Goal: find, among 15 point defects in crystals that contain silver, a crystal whose substitution energy is within 0.30 eV of 7.18 eV. The substitution energy of each candidate is calculated separately with HSE06 in the unnamed plane-wave code.

The table below lists the change in volume per atom of every candidate, taken from earlier calculations.

```
candidate	crystal structure	defect	change in volume (%)
ZnAg2I4	Pmn2_1	Ga-doped, cell of 28 atoms	1.1
AlAgO2	P6_3/mmc	As-doped, cell of 32 atoms	3.6
ZnCuAgSnSe4	I-4	Ge-doped, cell of 32 atoms	-1.4
AgBC4N4	P-43m	As-doped, cell of 40 atoms	3.1
In2Ag	I4/mcm	Cu-doped, cell of 24 atoms	-1.5
ZnAg2GeSe4	I-4	Cl-doped, cell of 32 atoms	1.1
SrAgBiSe3	P2_1/m	Hf-doped, cell of 24 atoms	-2.3
InAgSe2O8	C2/m	N-doped, cell of 48 atoms	0.5
ScZrAgSe4	Imma	Al-doped, cell of 28 atoms	-1.3
Ag3SO4F	P-43m	Na-doped, cell of 36 atoms	-0.7
BaMgAgGe2	I-4m2	In-doped, cell of 45 atoms	1.1
Ag2HgGeTe3S	Cm	Se-doped, cell of 32 atoms	0.5
AlAgTe2	I-42d	Cd-doped, cell of 32 atoms	1.0
AgSbS	Pnma	O-doped, cell of 24 atoms	-2.9
Ca3Ag3SbAs2	P-62m	Au-doped, cell of 54 atoms	-0.2
```

Among point defects in crystals that contain silver, a larger change in volume per atom has mostly gone with a higher substitution energy in earlier results, and the search uses this as a guide.

For Cd-doped AlAgTe2, the first candidate, the substitution energy comes out at 1.28 eV. Below target, so the search moves to As-doped AlAgO2, with a larger change in volume per atom (3.6 %), and obtains 7.38 eV. The target of 7.18 eV is reached with As-doped AlAgO2, at 7.38 eV, after two runs.